**Finding a suitable minimum direct gap among crystals of space group P3m1**

One by one, 12 crystals of space group P3m1 are calculated with LAK in VASP, with the goal of finding a minimum direct gap of 0.509 eV within 0.100 eV. The structures used here had previously been relaxed with r2SCAN. The table below lists the mean atomic mass of each candidate, which is already known.

<table>
<tr><th>candidate</th><th>mean atomic mass (u)</th></tr>
<tr><td>Al5InN6</td><td>27.8</td></tr>
<tr><td>Ga2InBN4</td><td>40.1</td></tr>
<tr><td>AlGaBN3</td><td>24.9</td></tr>
<tr><td>CaGaGeH</td><td>45.9</td></tr>
<tr><td>MgCd2O3</td><td>49.5</td></tr>
<tr><td>Zn5CdO6</td><td>44.6</td></tr>
<tr><td>MgHg2S3</td><td>86.9</td></tr>
<tr><td>Al5InP6</td><td>36.3</td></tr>
<tr><td>Al5InAs6</td><td>58.3</td></tr>
<tr><td>Al5GaSb3As3</td><td>66.2</td></tr>
<tr><td>Al5InSb6</td><td>81.7</td></tr>
<tr><td>GaAlN2</td><td>31.2</td></tr>
</table>

Among crystals of space group P3m1, a higher mean atomic mass has mostly gone together with a smaller minimum direct gap in earlier results, and the search makes use of this.

Starting with CaGaGeH, we obtain a minimum direct gap of 1.703 eV. This is too high, so a crystal with a higher mean atomic mass is chosen next: Al5GaSb3As3, with a mean atomic mass of 66.2 u. It gives 0.560 eV. This meets the target: Al5GaSb3As3 has a value of 0.560 eV, and the search is complete after two runs.